Locating the pressure at which MgCu2SnS4 (P-3m1) reaches a set density

At which pressure does the density of MgCu2SnS4 (P-3m1) reach 3.889 g/cm³, within 0.020 g/cm³? We answer this with AM05 calculations in VASP. Only the settings 0, 2, 4 and 6 GPa can be computed, and the search is restricted to them.

We start at 0 GPa and obtain 3.699 g/cm³. So far the result is too low. It is known that pressure raises the density. This points to 2 GPa as the next setting, which yields 3.880 g/cm³. The result is close enough to 3.889 g/cm³, and no further runs are needed.